The question addressed here is which of 13 crystals that contain aluminium has a formation energy of -1.122 eV/atom, within 0.100 eV/atom. The formation energy is calculated for one candidate at a time with PBEsol in Quantum ESPRESSO 7.5. For all candidates, the mean atomic mass is available beforehand and appears in the table that follows.

| candidate | structure | mean atomic mass (u) |
|---|---|---|
| Sr3CaAl6O13 | R3m | 29 |
| AlGa7Sb2As6 | R3 | 76 |
| Zr2AlB6 | R-3m | 30 |
| Y3Al3Ga2N8 | Pm | 37 |
| Sr3NbAlO7 | I4mm | 41 |
| Al2CoCu | P3m1 | 44 |
| YScAl2N4 | P4/mmm | 30 |
| AlGaIn2SbAs3 | Pm | 84 |
| InAlSb2 | Pmc2_1 | 96 |
| AlAg2Ir2As | P4mm | 117 |
| Al3Sb2P | P3m1 | 59 |
| Al6GaP7 | I-4m2 | 32 |
| Al2Ni | antifluorite | 38 |

Earlier results for crystals that contain aluminium show that those with a higher mean atomic mass mostly have a higher formation energy, and this tendency guides the choice of candidates. The first candidate is AlGaIn2SbAs3, and its formation energy comes out at -0.193 eV/atom. This result is too high, so a crystal with a lower mean atomic mass is taken next: Al2CoCu, whose mean atomic mass is 44 u. It gives -0.030 eV/atom. The calculation for Al2CoCu departs from the target rather than approaching it. This indicates that other factors besides the mean atomic mass play a part. The search goes on. Since the value exceeds the target, the search turns to a crystal with a lower mean atomic mass, namely Sr3CaAl6O13 (29 u). The result is -3.054 eV/atom. The last two results, taken along a straight line, suggest a mean atomic mass near 39 u. Among those not yet calculated, Al2Ni comes closest at 38 u. Its result is -0.427 eV/atom. According to a straight line through the two most recent results, the target corresponds to a mean atomic mass of about 36 u. The candidate closest to this value is Y3Al3Ga2N8, with 37 u, and it produces -1.185 eV/atom. The result matches the target of -1.122 eV/atom, so this crystal is the one sought, found after five runs.